Question: which of 11 crystals that contain tantalum has a formation energy of -0.291 eV/atom, within 0.070 eV/atom? The formation energy is calculated one candidate at a time with PBE in VASP.

From earlier calculations, the mean nearest-neighbour distance of each candidate is known:

| candidate | structure | mean nearest-neighbour distance (Å) |
|---|---|---|
| TaNb2CO2 | Cm | 2.234 |
| TaNbSi2 | Cmmm | 2.597 |
| Ta2NbCo12Mo | Imm2 | 2.480 |
| TaNbSbAsO10 | Amm2 | 1.836 |
| TaSbS5 | Pm | 2.321 |
| Ta3WSi2 | C2 | 2.578 |
| Ta2GaAg5 | P-4m2 | 2.816 |
| TaNb3O8 | Cmmm | 2.029 |
| Sr2Ta2GaIr4 | C2/m | 2.672 |
| TaNbN2 | Pmma | 2.213 |
| HfTa6NbSi8 | Amm2 | 2.669 |

Earlier results for crystals that contain tantalum show that those with a larger mean nearest-neighbour distance mostly have a higher formation energy. This guides the choice of the next candidate. The first candidate is TaNb2CO2. Its formation energy comes out as -1.210 eV/atom. The result is too low. Moving to a larger mean nearest-neighbour distance, TaNbSi2 at 2.597 Å gives -0.283 eV/atom. The result is close enough to -0.291 eV/atom, and the search ends with this crystal.